Among 10 crystals of three elements, we look for one with a minimum direct gap of 1.15 eV, to within 0.10 eV. Calculations use optB86b-vdW in VASP, one candidate per run. The crystal structures had been relaxed with HSE06 before these calculations.

Here are the candidates with their known mean atomic masses:

```
candidate  structure  mean atomic mass (u)
Mg2Cd3S5       I-4m2                    55
LuBiO4        I4_1/a                    75
ScInO3        Pmn2_1                    42
CaSnO3           R-3                    41
Ca2PtO4         Pbam                    48
PbZrO3          Imma                    69
Mg6Se5S         C2/m                    48
MgZnSe2          R3m                    62
TaGaO4          P2/c                    52
SrZrO3          Imma                    45
```

Among crystals of three elements, a higher mean atomic mass has mostly gone with a smaller minimum direct gap in earlier results, and this guides which candidate we try. First up is CaSnO3, which gives 3.54 eV. The last value is too high. A higher mean atomic mass points to LuBiO4, at 75 u, which gives 1.01 eV. The linear estimate from the last two results points to a mean atomic mass near 73 u. The nearest remaining crystal is PbZrO3 (69 u), which gives 2.29 eV. The search comes up empty this time. Every result so far, together with the rule we followed, points to a mean atomic mass between 69 u and 75 u for the wanted crystal. Yet no untried candidate has a value in that window. LuBiO4 came closest, with 1.01 eV.